**Al3AsP2 (P3m1) with the strain along [0001] under uniaxial stress varied to match a required band gap**

The exercise asked at which strain along [0001] under uniaxial stress the band gap of Al3AsP2 (P3m1) reached 1.42 eV, within 0.01 eV. Calculations with PBE in GPAW were used to answer it. The available settings were -1.5, -0.75, 0, +0.75 and +1.5 %, and no calculations were made between or beyond them.

Starting at +0.75 %, we found 1.36 eV. As the first value was too low and its trend unknown, a second run was made at 0 %, which gave 1.38 eV. Drawing a straight line through the last two results, we estimated the target at about −1.50 %. We ran at −1.5 %, the nearest available setting, and obtained 1.42 eV. The result was close enough to 1.42 eV, within the tolerance, and the search stopped here.